### A crystal with a wanted ionisation energy among films that contain arsenic

Among 12 films that contain arsenic, we search for one with an ionisation energy of 4.85 eV within 0.03 eV, calculating each candidate separately with TPSS in VASP. All geometries come from an earlier relaxation with PBE.

The band gap of each candidate is known from earlier calculations and is listed in the table below.

\begin{tabular}{lrrr}
\hline
candidate & crystal structure & film & band gap (eV) \\
\hline
Al2Ga4Sb4AsP(010) & – & 9 Å, P at the surface & 0.774 \\
HgGeAsN(11-20) & P3m1 & 3.9 Å & 1.677 \\
InAs(10-10) & wurtzite & 15.1 Å & 0.440 \\
Al2AsP(11-20) & R3m & 11.9 Å & 1.191 \\
AlGa2Sb2As(010) & – & 9 Å, As at the surface & 0.777 \\
Al5GaAs4P2(010) & Cm & 18.0 Å & 1.045 \\
Ga4AsP2N(100) & – & 8 Å, N at the surface & 1.467 \\
GaInAs2(11-20) & R3m & 8.4 Å & 1.037 \\
Li3As(110) & Fm-3m & 19.5 Å & 1.322 \\
In5As2P3(100) & I-4m2 & 6.4 Å & 0.582 \\
Ga4SbAsP2(100) & – & 8 Å, Sb at the surface & 1.463 \\
Ga2AsP(100) & – & 8 Å, As at the surface & 1.645 \\
\hline
\end{tabular}

To guide the choice, we use a trend from earlier results for films that contain arsenic: those with a larger band gap mostly have a higher ionisation energy. We begin with In5As2P3(100) and obtain 5.01 eV. Too high, then. Next is InAs(10-10), whose band gap of 0.440 eV is smaller, and it yields 4.87 eV. Here we have found the crystal in question, and no further run is needed.